Runs in MACE with MACE-MPA-0 are used to find the biaxial strain in the (001) plane at which the density of Si11Ge (Cm) comes to 2.592 g/cm³, to within 0.004 g/cm³. No setting other than -2.4, -1.6, -0.8 and 0 % can be run.

The search begins at 0 %, which gives 2.540 g/cm³. So far the result is too low. It is known that stretching a crystal usually lowers its density. The search therefore moves to −0.8 %, which gives 2.566 g/cm³. On a linear estimate the target lies at about −1.60 %. The nearest setting that can be used is −1.6 %. It gives 2.593 g/cm³. That is within the tolerance, so the search ends here.